The question was which of 13 crystals that contain indium reaches a formation energy of -1.47 eV/atom within 0.06 eV/atom, and we answered it by calculating one candidate at a time with LDA in CP2K. The table below lists the mean nearest-neighbour distance of each candidate, as known from earlier calculations.

```
candidate          mean nearest-neighbour distance (Å)
Al2Ga3InP6 (P3m1)                                 2.35
Al3Ga2InTe6 (Cm)                                  2.85
ScInPI (P4mm)                                     2.80
In4SbAs2P (P-42m)                                 2.61
ZnIn2Se4 (I-4)                                    2.48
YScInN3 (P2/m)                                    2.29
InSb (NiAs type)                                  3.01
Al5InPN5 (P3m1)                                   1.94
InCuO2 (P4mm)                                     2.05
In2SbAs (P-4m2)                                   2.68
AlInCu2O4 (P-3m1)                                 1.88
AlIn3O6 (R3)                                      1.98
Sc2AlInN4 (P-4m2)                                 2.02
```

Among crystals that contain indium, a larger mean nearest-neighbour distance has mostly gone with a higher formation energy in earlier results, and this guides which candidate to try.

The first candidate is ScInPI, whose formation energy comes out as -0.72 eV/atom. Too high, so a smaller mean nearest-neighbour distance was needed next. Al2Ga3InP6, with a mean nearest-neighbour distance of 2.35 Å, yields -0.44 eV/atom. With Al2Ga3InP6 the value moved the wrong way, so the mean nearest-neighbour distance is not the only factor at work, and we carried on with the remaining candidates. Since the result is too high, we chose AlInCu2O4, whose mean nearest-neighbour distance is smaller at 1.88 Å, and obtained -1.70 eV/atom. The last two results, taken on a straight line, call for a mean nearest-neighbour distance near 1.97 Å, and the best match remaining, AlIn3O6 with 1.98 Å, gives -2.16 eV/atom. The result for AlIn3O6 moved away from the target, against the rule of thumb, so the mean nearest-neighbour distance is clearly not all that counts. We continued the search nonetheless. Since the result is too low, we chose YScInN3, whose mean nearest-neighbour distance is larger at 2.29 Å, and obtained -1.48 eV/atom. This lies within the tolerance around the target of -1.47 eV/atom, so this crystal is the one sought, found after five runs.